Finding the biaxial strain in the (001) plane that gives Fe2Ni (I4/mmm) a target net spin moment per atom

The task is to find the biaxial strain in the (001) plane at which Fe2Ni (I4/mmm) has a net spin moment per atom of 1.842 μB, within 0.004 μB. Calculations with PBE in VASP 6.6.1 provide the answer. You can run the calculation only at -1.6, -0.8, 0, +0.8 and +1.6 %.

A first calculation at +1.6 % gives 1.929 μB.

The first value is too high, and the setting behind it already lies at the edge of the range. The remaining candidates all lie on one side, and +0.8 % comes next. It yields 1.913 μB.

Still short of the target, you push on to 0 %. The result is 1.891 μB.

A linear estimate from the last two runs points to about -1.78 %. You take the closest setting, -1.6 %, and get 1.842 μB.

That meets the target within the tolerance. The search ends here, after four runs.